## Finding the strain along [100] under uniaxial stress at which VTe (Cmcm) has the desired maximum atomic spin moment

Runs with LDA in CP2K were used to locate the strain along [100] under uniaxial stress at which the maximum atomic spin moment of VTe (Cmcm) equals 2.321 μB to within 0.005 μB. The crystal structures were relaxed with PBEsol beforehand, and these calculations use those geometries. The set of possible settings is fixed: -1.2, 0, +1.2 and +2.4 %.

The first run, at 0 %, gives 2.355 μB. The result lies above the target, so a second point is needed to find the direction. At -1.2 % the value is 2.392 μB.

A straight line through the last two runs reaches the target at about +1.1 %. The nearest available setting is +1.2 %, which gives 2.321 μB. That result is within the tolerance of the target, which ends the search.